## Finding the strain along [001] under uniaxial stress that gives Al4Ni3 (C2/m) a chosen transverse strain

The aim here is to find the strain along [001] under uniaxial stress at which the transverse strain of Al4Ni3 (C2/m) reaches 0.507 %, to within 0.050 %. This was done with calculations using PBE in VASP. For this part of the report, the only settings that could be modelled were -1, -0.5, +0.5 and +1 %.

Starting at +1 % gives a value of -0.528 %. It is known that a crystal that is stretched in one direction usually shrinks across it. As the result up to this point was too low, this pointed towards -0.5 %, which gave 0.268 %. The last two runs, joined by a straight line, point to about -0.95 %. At -1 %, the closest setting to that, the value is 0.538 %. This is within the tolerance, so the search ended here.